## A search of crystals that contain gallium for a target band gap

We wish to identify which of 9 crystals that contain gallium comes within 0.1 eV of a band gap of 3.6 eV. Each candidate is calculated separately in VASP 6.6.1 with PBEsol0. Before these calculations were made, the structures were relaxed with PBEsol.

Before we begin, we collect the known values of mean atomic mass for all candidates in a table.

| candidate | structure | mean atomic mass (u) |
|---|---|---|
| Ga2AsP | R3m | 61.34 |
| LiGaW2O8 | P2/c | 47.69 |
| ScGa2InO6 | R3 | 39.52 |
| ScGaO3 | R32 | 32.54 |
| GaInCu2O4 | P-3m1 | 46.95 |
| Al3GaAsP3 | Amm2 | 39.81 |
| GaIn2BiO6 | R3 | 60.43 |
| ScGa3O6 | R3 | 35.01 |
| Ga5InAs6 | P3m1 | 76.08 |

Among crystals that contain gallium, a higher mean atomic mass has mostly gone together with a smaller band gap in earlier results. This helps us decide which candidate to try next.

Our starting candidate is LiGaW2O8, whose band gap is found to be 5.4 eV. Because this is too high, the next run is for Ga2AsP, a crystal with a higher mean atomic mass (61.34 u). It yields 2.6 eV. A straight line through the last two results places the target at a mean atomic mass of about 56.47 u. Of the remaining candidates, GaIn2BiO6 comes nearest, with 60.43 u, and it gives 3.5 eV. Since the value lies within the tolerance, this is the crystal we set out to find. In total the search required three runs.